Calculations with SevenNet-0 in SevenNet 0.13.0 determine the formation energy of 13 crystals of space group Cm that contain sulfur, one at a time, until one comes to −0.9286 eV/atom, within 0.0300 eV/atom. The mean atomic mass is already known for each candidate:

\begin{tabular}{lr}
\hline
candidate & mean atomic mass (u) \\
\hline
Ge2Sb2TeSe2S2 & 82 \\
Cd3Hg3Se2S4 & 102 \\
Zr4Se3S5 & 64 \\
SnPb2SeS2 & 113 \\
Zn5Se2S3 & 58 \\
MgCd4Se2S3 & 73 \\
Al3GaS6 & 34 \\
Cd3HgS4 & 83 \\
MgCd4HgSeS5 & 76 \\
Zn3HgS4 & 66 \\
Ge2Sb2Se2S3 & 71 \\
Hg5Se2S3 & 126 \\
Cd5Se2S3 & 82 \\
\hline
\end{tabular}

Earlier results for crystals of space group Cm that contain sulfur show that those with a higher mean atomic mass mostly have a higher formation energy. This trend guided the choice of candidates.

1. SnPb2SeS2 comes first and gives a formation energy of −0.5054 eV/atom.
2. The result exceeds the target. Cd3HgS4, whose mean atomic mass is lower at 83 u, follows and gives −0.5089 eV/atom.
3. The target lies below this value, so Zn5Se2S3, at a lower mean atomic mass of 58 u, is calculated next: −0.7692 eV/atom.
4. A straight line through the last two points suggests a mean atomic mass of about 43 u, so Al3GaS6, with 34 u, is next. It gives −0.9327 eV/atom.

This is the crystal that was looked for, and the search ends.